### A target minimum direct gap among crystals that contain tellurium

Which of 12 crystals that contain tellurium has a minimum direct gap of 2.4 eV, within 0.1 eV? We calculate the minimum direct gap for one candidate at a time with PBEsol in the unnamed code. For each candidate the formation energy is already known from previous calculations, as shown below.

```
candidate           formation energy (eV/atom)
Cd4HgTe4Se (Imm2)                        -0.35
Zn3Te2Se (Imm2)                          -0.48
ZnCdTe2 (P-4m2)                          -0.38
RbLuTe2 (I4/mcm)                         -1.11
In2CdTe4 (I-4)                           -0.32
AlAuTe2 (I-42d)                          -0.23
RbBiTe2 (P6_3/mmc)                       -0.60
SnTeO4 (Pnma)                            -0.92
Mg3HgTe3S (Pmm2)                         -0.71
MgCd2Te3 (P3m1)                          -0.53
KLuTe2 (I4/mcm)                          -1.10
MgTeH2O5 (C2/c)                          -1.38
```

Among crystals that contain tellurium, a higher formation energy has mostly gone with a smaller minimum direct gap in earlier results. The search uses this to choose candidates.

We start with Mg3HgTe3S and obtain a minimum direct gap of 1.1 eV. This is too low, so the next candidate has a lower formation energy: MgTeH2O5, with -1.38 eV/atom. It gives 2.5 eV. This crystal meets the target of 2.4 eV, and the search stops here.